I sought the biaxial strain in the (11-20) plane at which the density of Sc2Al2InN5 (R-3m) reaches 5.48 g/cm³ within 0.01 g/cm³, using PET-MAD-S 1.6 calculations in UPET 0.3.1. Calculations can be carried out only at the following settings: -3.6, -2.4, -1.2 and 0 %.

The initial calculation at 0 % resulted in 5.29 g/cm³. Given that stretching a crystal usually lowers its density, and that the value so far was too low, the appropriate next setting was -1.2 %. At this setting I found 5.39 g/cm³. A linear estimate from the last two runs places the target near -2.3 %. I therefore ran at -2.4 %, the closest setting available, and obtained 5.48 g/cm³. This lies within the tolerance around the target of 5.48 g/cm³, so I ended the search after three runs.